The task is set for GaSe (R3m). At which biaxial strain in the (0001) plane does its density come to 5.10 g/cm³, within 0.01 g/cm³? Calculations with PBE+D3(BJ) in GPAW 26.7.0 are used to answer this. No settings other than -2, -1, 0, +1 and +2 % can be used for the runs.

The starting point is 0 %. There, 5.03 g/cm³ is found. -2 % is chosen next. The reason is that the current value is too low and stretching a crystal usually lowers its density. The run at -2 % gives 5.17 g/cm³.

A straight line through the last two results points to about -1.0 %. The closest available setting, -1 %, gives 5.10 g/cm³. This lies within the tolerance of the target. The search is finished after three runs.